Finding a crystal with a set formation energy among crystals of space group P4/mmm

We searched 11 crystals of space group P4/mmm for one with a formation energy of -0.4100 eV/atom (within 0.1000 eV/atom). Candidates were calculated one after another with RPA@r2SCAN in VASP 6.6.1. Structure relaxation had been done in advance, with r2SCAN.

The mean atomic mass was already known for every candidate and is listed below.

| candidate | mean atomic mass (u) |
|---|---|
| RuSi2 | 52 |
| Cr5Mo3 | 68 |
| CoW | 121 |
| RhW | 143 |
| NbCo2Ru | 78 |
| NbAlCu2 | 62 |
| SrCaO2 | 40 |
| CaCdO2 | 46 |
| IrW | 188 |
| CaCrO2 | 31 |
| TiAl | 37 |

For crystals of space group P4/mmm, earlier results indicated that the formation energy is mostly higher where the mean atomic mass is higher. The choice was guided by this.

A first calculation for NbAlCu2 gave -0.1206 eV/atom. Too high. The next candidate, CaCdO2, had a lower mean atomic mass of 46 u and came out at -2.2683 eV/atom. The result fell short of the target, so we went to RuSi2, whose mean atomic mass of 52 u is higher. It gave -0.3451 eV/atom. This was the crystal we were looking for, so the search ended after three runs.